At which biaxial strain in the (0001) plane does the volume per atom of TaN (WC type) attain 10.079 Å³, within a tolerance of 0.050 Å³? This question is addressed by SCAN calculations in VASP. In the present work, only the settings -4.5, -3, -1.5 and 0 % were accessible to calculation.

At 0 %, the first result is 10.682 Å³. The current value is too high. As stretching a crystal usually gives it more volume, the appropriate next setting is −1.5 %, for which the calculation returned 10.426 Å³. A linear estimate based on the last two runs places the target near −3.5 %. The closest available setting is −3 %, which yields 10.175 Å³. The last step went in the right direction but not far enough, so the next run is made further on, at −4.5 %. It gives 9.928 Å³. The search concludes without a suitable setting. Between the neighbouring settings −4.5 % and −3 % the result passes through the target of 10.079 Å³, yet neither value is within the tolerance. Of the two, −3 % comes closest, with 10.175 Å³, and a linear estimate places the target at roughly −3.6 %.